### Biaxial strain in its plane as a handle on the work function of VAlTe4 (single layer)

Here's the question: at which biaxial strain in its plane does the work function of VAlTe4 (single layer) reach 4.97 eV, to within 0.01 eV? We answer it with PBEsol calculations in Quantum ESPRESSO 7.5. Before guessing, remember that the setting can only be -1.6, -0.8, 0, +0.8 and +1.6 %, because those are the runs we are able to do.

At 0 %, the first calculation comes out at 4.90 eV. Lower than we want. A single run can't show the direction, so we take +1.6 % next and get 5.03 eV. Drawing a straight line through these two points, the target falls at roughly +0.86 %. We go to +0.8 %, the closest setting we can use, and get 4.97 eV. That is within the tolerance, so we stop.